The task is to find, among 12 films that contain phosphorus, a crystal whose surface energy is 0.81 J/m² within 0.07 J/m². I run LDA in SIESTA for one candidate after another. For each candidate, the mean nearest-neighbour distance is known from earlier work, and I collect the values in the following table.

```
candidate       crystal structure    film  mean nearest-neighbour distance (Å)
Ga3AsP2(010)                 Imm2  17.5 Å                                 2.36
Ga3As2P(11-20)               P3m1   5.9 Å                                 2.39
BaNiAgP2(100)               I-4m2   4.1 Å                                 2.40
InP(10-10)               wurtzite  14.6 Å                                 2.51
Al4PN3(11-20)                P3m1   6.5 Å                                 1.88
Ca4SbPO(100)                 I4mm  11.3 Å                                 2.50
WP(100)                      Pnma  11.4 Å                                 2.43
Ba2PCl(11-20)                R-3m   6.8 Å                                 3.05
NaSnP(11-20)               P6_3mc   5.8 Å                                 2.61
AlP(11-20)               wurtzite   3.9 Å                                 2.29
Na3P(0001)               P6_3/mmc   8.8 Å                                 2.84
VP(11-20)               NiAs type  11.0 Å                                 2.31
```

Among films that contain phosphorus, earlier results show that a larger mean nearest-neighbour distance mostly comes with a lower surface energy. So I use the mean nearest-neighbour distance to decide which candidate to try.

The first candidate is VP(11-20), and its surface energy comes out as 2.51 J/m².

This is too high, so I take a crystal with a larger mean nearest-neighbour distance next: Ba2PCl(11-20), whose mean nearest-neighbour distance is 3.05 Å. It gives 0.84 J/m².

So this crystal is the one I wanted, and I stop here.